At which strain along [010] under uniaxial stress does the mean nearest-neighbour distance of Zr3GeO8 (Immm) reach 1.992 Å, within 0.001 Å? This is determined by calculations with rigid-ion Morse in LAMMPS. No settings other than -2, -1, 0, +1 and +2 % can be run.

At 0 %, 1.989 Å is obtained. Because stretching a crystal usually moves its atoms apart, and the value obtained so far is too low, the search was moved to +2 %. This run gave 1.995 Å. A straight line through the last two runs reaches the target at about +1.0 %. The nearest available setting, +1 %, gives 1.992 Å. This falls within the tolerance, so no further settings were tried.